We sought the biaxial strain in the (001) plane at which the density of Ni3Sn2Bi2 (C2/m) reaches 10.563 g/cm³, within 0.020 g/cm³, using PBEsol calculations in VASP. Runs are available at -1.5, -0.75, 0, +0.75 and +1.5 % and at no other settings.

At 0 %, the calculated value is 10.422 g/cm³. Because stretching a crystal usually lowers its density, a result that is too low points towards -0.75 %. The calculation at that setting gives 10.497 g/cm³. From the last two runs, a linear estimate puts the target at approximately -1.41 %. At -1.5 %, the closest available setting, the value is 10.573 g/cm³. With the target of 10.563 g/cm³ now matched within the tolerance, the search ends after three runs.